Which of 12 crystals of space group Cm has an effective electron mass of 0.249 mₑ, within 0.030 mₑ? Effective electron mass is calculated one candidate at a time with r2SCAN in VASP 6.6.1. The input structures are PBEsol relaxed structures.

Each candidate already has a calculated minimum direct gap, listed below.

| candidate | minimum direct gap (eV) |
|---|---|
| YGa2N3 | 1.693 |
| ScIn3N4 | 1.105 |
| Mg3HgO4 | 0.976 |
| ScInN2 | 1.912 |
| YInN2 | 1.831 |
| ScAlO3 | 4.892 |
| MgZnGe2O6 | 2.434 |
| Sc2GaInO6 | 3.402 |
| AlGa2BN4 | 3.240 |
| Mg2GeSnO6 | 1.043 |
| NbVWO8 | 2.212 |
| GaInN2 | 1.119 |

For crystals of space group Cm, earlier results link a larger minimum direct gap mostly to a larger effective electron mass, which guides the next choice.

First candidate: GaInN2, effective electron mass 0.097 mₑ. The result is too low, so YGa2N3 follows, its minimum direct gap larger at 1.693 eV. Result 0.183 mₑ. The last two results, joined by a straight line, reach the target at a minimum direct gap of approximately 2.134 eV. The next candidate is therefore NbVWO8 (2.212 eV), giving 0.823 mₑ. By a straight line through the last two points, the target lies near 1.747 eV in minimum direct gap. YInN2 (1.831 eV) is nearest and gives 0.195 mₑ. Linear estimate from the last two results: minimum direct gap about 1.864 eV. Closest remaining is ScInN2, at 1.912 eV, giving 0.532 mₑ. For the wanted crystal, the search rule and the results so far give a minimum direct gap between 1.831 eV and 1.912 eV. All untried candidates lie outside this range, so the search ends without a match. YInN2 came closest, at 0.195 mₑ.